We determine the share of Te replaced by Se at which the band gap of CdHgTeS (P3m1) reaches 0.467 eV within 0.040 eV, using HSEsol calculations in VASP. Structural relaxation was performed with PBEsol before the property calculations. Calculations are available only at the following settings: 0, 33.3, 66.7 and 100 %.

At 0 %, the initial calculation yields 0.000 eV.

An extreme setting was tried first. Its result was too low, which leaves only the settings on one side of it. Of these, 66.7 % is run next and gives 0.489 eV.

This lies within the tolerance, and the search ends.

Interpolating between the calculated points, 0.467 eV is reached at about 63.7 %.